**Finding the right biaxial strain in the (001) plane for a target mean nearest-neighbour distance in NbNO (I4_1md)**

My question here is simple: what biaxial strain in the (001) plane brings the mean nearest-neighbour distance of NbNO (I4_1md) to 1.9499 Å, give or take 0.0020 Å? To find out, I ran PET-MAD-S 1.6 calculations in UPET. I could only run the calculations at -1.5, 0, +1.5 and +3 %, so the answer has to come from those settings.

At 0 %, the result is 1.9410 Å. So far the value was too low. It is well established that stretching a crystal usually moves its atoms apart, so the next setting to try was +1.5 %, and it gave 1.9460 Å.

By a straight line through the last two points, the target should lie around +2.7 %. At +3 %, the nearest setting, the result is 1.9544 Å. Neither +1.5 % nor +3 % comes close enough, even though these neighbouring settings bracket the target of 1.9499 Å. Of the two, +1.5 % gets nearer, with 1.9460 Å. Drawing a straight line between their results, I estimate the target would be reached at about +2.2 %.